**A screen of crystals of space group P4/mmm for a given effective electron mass**

The aim is to find, among 9 crystals of space group P4/mmm, one with an effective electron mass of 0.231 mₑ (tolerance 0.020 mₑ). Candidates are calculated one by one using PW91 in VASP 6.6.1.

For each candidate, the band gap is already known from earlier calculations and is given here.

| candidate | band gap (eV) |
|---|---|
| ScInN2 | 0.4 |
| ScAlN2 | 0.7 |
| LaYSc2O6 | 2.6 |
| Sr2ScNbO6 | 0.7 |
| Mg2ScNbO6 | 1.0 |
| LaYAl2O6 | 3.1 |
| MgZnO2 | 1.5 |
| BaCaHf2O6 | 3.6 |
| LaLu2YO6 | 2.1 |

The choice was guided by earlier results for crystals of space group P4/mmm: where the band gap is larger, the effective electron mass is mostly larger as well.

First candidate: ScInN2, 0.094 mₑ. Too low. Moving to a larger band gap, the search takes Mg2ScNbO6, at 1.0 eV, which returns 0.295 mₑ. With the result too high, the next choice is ScAlN2, which has a smaller band gap (0.7 eV). The calculation gives 0.237 mₑ. This crystal meets the target within the tolerance, and the search finished after three runs.